### Search over biaxial strain in the (001) plane for a target strain normal to the plane in V3Si (Pm-3n)

At which biaxial strain in the (001) plane does V3Si (Pm-3n) reach a strain normal to the plane of 1.7 %, to within 0.2 %? This is settled by MACE-MPA-0 calculations run in MACE. Only -2, -1, +1 and +2 % are available as settings for the runs.

Starting point -1 % yields 0.8 %. Current result is too low, and a crystal that is stretched in a plane usually gets thinner across it. That points to -2 %, which comes out at 1.6 %. That is within tolerance, so the search stops here.